## Finding the biaxial strain in the (110) plane at which AlP (zinc blende) reaches a target volume per atom

At which biaxial strain in the (110) plane does the volume per atom of AlP (zinc blende) reach 21.255 Å³, within 0.050 Å³? Calculations with GFN1-xTB in tblite 0.8.0 are used to find it. Only the settings -1.6, -0.8, 0, +0.8 and +1.6 % are available for runs.

Starting at 0 % gives 21.495 Å³.

The current value is too high. Since stretching a crystal usually gives it more volume, the next run uses -1.6 %, which gives 21.044 Å³.

A linear estimate from the last two runs puts the target near -0.85 %. The next run is at -0.8 %, the closest setting available, and gives 21.265 Å³.

That meets the target of 21.255 Å³. Search complete.